## Determination of the biaxial strain in the (001) plane at which ZrNiSi2 (Pmn2_1) attains a prescribed in-plane stress

This problem asks for the biaxial strain in the (001) plane that brings the in-plane stress of ZrNiSi2 (Pmn2_1) to 2.634 GPa, within 0.500 GPa. Each run is an LDA calculation in CP2K 2026.2. The settings for which runs can be made are limited to -1.6, -0.8, +0.8 and +1.6 %. Values between or beyond these cannot be calculated.

A first run is made at -1.6 %. It gives -4.987 GPa. With the value too low, the choice of the next setting follows from physics: more stretching needs more tensile stress. The run at +0.8 % gives 2.588 GPa. The result agrees with the target of 2.634 GPa within the tolerance, so the search is complete after two runs.